Search over pressure for ZrIn2S2N2 (P-6m2). Goal: density 5.52 g/cm³ ± 0.02 g/cm³. Each run uses PBE in GPAW 26.7.0. The available settings are limited to 0, 2, 4 and 8 GPa.

At 4 GPa the result is 5.60 g/cm³. The result so far is too high, and pressure raises the density. This points to 0 GPa, which gives 5.41 g/cm³. By a linear estimate the target lies at about 2.3 GPa. The next run is at the nearest available setting, 2 GPa: 5.51 g/cm³. The target was 5.52 g/cm³. This result is within tolerance, and the search stops here.